The task is to find the biaxial strain in the (001) plane at which Ta3Nb2N5 (Amm2) has a volume per atom of 10.642 Å³, to within 0.020 Å³. The calculations use r2SCAN in the unnamed plane-wave code. Our choice is restricted to -1, -0.5, 0, +0.5 and +1 %, because these are the only settings at which a run can be done.

At 0 %, the starting point, the result is 10.809 Å³. The current value is too high, and since stretching a crystal usually gives it more volume, we choose -0.5 % for the next run. It yields 10.730 Å³. Fitting a straight line through the last two results gives about -1.06 %. The next run is at -1 %, as close as we can get, and it gives 10.652 Å³. With 10.652 Å³ at -1 %, we are within range of 10.642 Å³, and the search ends after three runs.